We search 10 crystals that contain gallium for an effective electron mass of 0.35 mₑ, within 0.01 mₑ, calculating one candidate at a time with PBE in GPAW. The geometries were taken from an earlier relaxation with PBEsol.

For each candidate, the band gap from earlier calculations is given in the table.

| candidate | band gap (eV) |
|---|---|
| AlGaIn2O6 (P-6m2) | 1.9 |
| Ga4InAs5 (I-4) | 0.3 |
| AlGa10InAs2P10 (P1) | 0.6 |
| GaInS3 (R32) | 0.5 |
| AlGaInN3 (Cmc2_1) | 1.5 |
| Mg2Al3GaO8 (R-3m) | 4.6 |
| ZnAlGaO4 (Imma) | 3.3 |
| Y2Sc6AlGaN10 (P1) | 0.4 |
| Al3Ga2InAs3P3 (P1) | 1.2 |
| Sc3GaIn2N6 (P2/m) | 1.4 |

The choice is guided by earlier results for crystals that contain gallium, in which a larger band gap mostly coincides with a larger effective electron mass.

1. Starting with Y2Sc6AlGaN10, the result is 0.27 mₑ.
2. The value is too low, so we turn to Al3Ga2InAs3P3, whose band gap is larger at 1.2 eV. Its result is 0.12 mₑ.
3. Contrary to the rule of thumb, Al3Ga2InAs3P3 lies further from the target. The band gap alone does not decide the result, and the search goes on. Being below the target, this calls for a larger band gap. ZnAlGaO4, at 3.3 eV, gives 0.29 mₑ.
4. This lies below the target. With its larger band gap of 4.6 eV, Mg2Al3GaO8 is calculated next and gives 0.35 mₑ.

This crystal meets the target of 0.35 mₑ within the tolerance, and the search stops.